Problem: which of 13 films with (11-20) faces that contain copper has a work function of 4.66 eV, within 0.05 eV? We calculate the work function one candidate at a time, with PBEsol in VASP 6.6.1. Before starting, we collect the mean nearest-neighbour distance of each candidate. These results come from earlier calculations and appear in the table below.

| candidate | crystal structure | film | mean nearest-neighbour distance (Å) |
|---|---|---|---|
| CoCuSn(11-20) | P6_3/mmc | 8.5 Å | 2.5350 |
| AlCu(11-20) | WC type | 5.5 Å | 2.4625 |
| AlCuAg(11-20) | P3m1 | 7.0 Å | 2.5269 |
| TiAl3Cu(11-20) | P3m1 | 8.3 Å | 2.5561 |
| Al3CuAg(11-20) | P3m1 | 4.2 Å | 2.5517 |
| Cu3Au(11-20) | R-3m | 8.1 Å | 2.4700 |
| Cu2SeBr(11-20) | R3m | 7.7 Å | 2.2975 |
| Cd5Cu2Ag3(11-20) | – | 8 Å, Cu at the surface | 2.6861 |
| CoNiCu(11-20) | P3m1 | 6.2 Å | 2.3672 |
| ScCu2IN2(11-20) | P-6m2 | 8.1 Å | 2.0804 |
| Al3CoCu(11-20) | P3m1 | 8.1 Å | 2.3978 |
| NiCuSb2(11-20) | P-3m1 | 8.1 Å | 2.5025 |
| ZnCuO2(11-20) | P3m1 | 4.8 Å | 1.8628 |

Earlier results for films with (11-20) faces that contain copper show a trend. Those with a larger mean nearest-neighbour distance mostly have a smaller work function. We use this to guide the choice.

Step 1: calculate AlCuAg(11-20). The result is 4.25 eV. We are below the target. We therefore move to a smaller mean nearest-neighbour distance. The candidate Cu2SeBr(11-20) has 2.2975 Å and gives 5.32 eV. A straight line through the last two results puts the target at a mean nearest-neighbour distance of about 2.4390 Å. Of the remaining crystals, AlCu(11-20) comes nearest, with 2.4625 Å. It gives 4.14 eV. We draw a straight line through the last two results. It reaches the target near a mean nearest-neighbour distance of 2.3898 Å. The closest candidate left is Al3CoCu(11-20) (2.3978 Å), which gives 4.67 eV. That is close enough to 4.66 eV. This crystal is our answer.